Target: a mean nearest-neighbour distance of 2.572 Å for Cd2PI (P3m1), within 0.001 Å. To get there, the biaxial strain in the (0001) plane is changed and each run is calculated in CP2K 2026.2 with LDA. Runs can be done only at -2.4, -1.6, -0.8 and 0 %.

At 0 % the result is 2.579 Å. So far the value is too high. Known from physics: stretching a crystal usually moves its atoms apart. Next run uses −0.8 % and gives 2.572 Å. That is within the tolerance of the target, so the search stops here.